We want to find the pressure at which GaBAsN (P-6m2) has a volume per atom of 16.045 Å³, give or take 0.070 Å³. To find it, we run r2SCAN+rVV10 calculations in VASP 6.6.1. The available settings are limited to 0, 0.5, 1, 1.5 and 2 GPa.

We start at 0 GPa and get 17.469 Å³. Our current value is too high, and pressure lowers the volume per atom. The search therefore moves to 1 GPa, which gives 16.781 Å³.

The last two runs, joined by a straight line, put the target at roughly 2.07 GPa. At 2 GPa, the closest setting to that, the result is 16.077 Å³. This lies within the tolerance around the target of 16.045 Å³, and the search stops after three runs.